Search among crystals of space group Pmmm for a wanted Debye temperature

The task was to find which of 13 crystals of space group Pmmm had a Debye temperature of 159.8 K, within 10.0 K. The Debye temperature was calculated with SevenNet-l3i5 in SevenNet for one candidate at a time.

We started from the mean nearest-neighbour distance of the candidates, which earlier calculations had already provided, as given below.

| candidate | mean nearest-neighbour distance (Å) |
|---|---|
| MnFeCoPt | 2.597 |
| Ti2CoCu2Pt2Ru | 2.611 |
| CoNi2Pt | 2.509 |
| Co3Ni7PdPt | 2.488 |
| CoNiPt2 | 2.651 |
| FeCoAuPd | 2.684 |
| HfRu2W | 2.758 |
| FeCoNiPt | 2.552 |
| MnFeNiPd | 2.600 |
| HfSiGe2O8 | 1.891 |
| Sc2ZrAs2S2 | 2.636 |
| Cd3CS | 2.410 |
| Mg2Cd2TeS3 | 2.709 |

Earlier results for crystals of space group Pmmm showed that those with a larger mean nearest-neighbour distance mostly had a lower Debye temperature, and this guided the choice of candidates. The calculation for the first candidate, Sc2ZrAs2S2, gave 370.7 K. With the result too high, we chose HfRu2W, whose mean nearest-neighbour distance of 2.758 Å was larger. Its calculation gave 162.4 K. At 162.4 K, the result for HfRu2W met the target of 159.8 K, and the search was complete after two runs.